### Selecting among crystals that contain zinc by mean nearest-neighbour distance

Which of 12 crystals that contain zinc has a mean nearest-neighbour distance of 1.98 Å, within 0.03 Å? Calculations in UPET 0.3.1 with PET-MAD-S 1.6 answer this, one candidate after another.

The table below lists the mean atomic mass of each candidate. These values are already known.

```
candidate	mean atomic mass (u)
Zn5Te4S (R3m)	86.9
La4MgZn3 (Im-3m)	97.0
MgZn3Hg2Se6 (P1)	91.3
NaZnH3 (cubic perovskite)	18.3
Mg3ZnO4 (P-43m)	25.3
Zn4Te3Se (R3m)	90.4
ZnCd3Te2S2 (Cmm2)	90.2
Zn2Hg3PbS6 (P3m1)	94.3
MgHfZn4 (F-43m)	77.4
ZnGaAgAs2 (P2/m)	78.6
ZnAlInTe2S2 (C2)	75.2
ZnCd2F6 (Immm)	44.9
```

Among crystals that contain zinc, a higher mean atomic mass mostly goes with a larger mean nearest-neighbour distance. Earlier results show this. We use it to choose the next candidate.

First, ZnGaAgAs2 is calculated. Its mean nearest-neighbour distance is 2.64 Å.

The value lies above the target. So the next candidate should have a lower mean atomic mass. We take NaZnH3, whose mean atomic mass is 18.3 u. The result is 1.98 Å.

This crystal meets the target within the tolerance. No further candidates are needed.